In this part I wanted to find out at which strain along [100] under uniaxial stress the band gap of Si3GeO8 (P2/m) reaches 3.804 eV, within 0.004 eV. To answer this I ran calculations with PBEsol in VASP 6.6.1. The settings available to me were 0, +1, +2 and +3 %, and no others.

For a starting point I chose 0 %. This gave 3.838 eV. I began with the extreme setting, but the value it gave was too high. All remaining settings lay on one side of it. With +2 % I obtained 3.775 eV.

A linear estimate from the last two runs put the target at about +1.1 %. I could not use that value exactly, so I ran +1 % instead and obtained 3.802 eV. That is close enough to the target of 3.804 eV, and the search ended after three runs.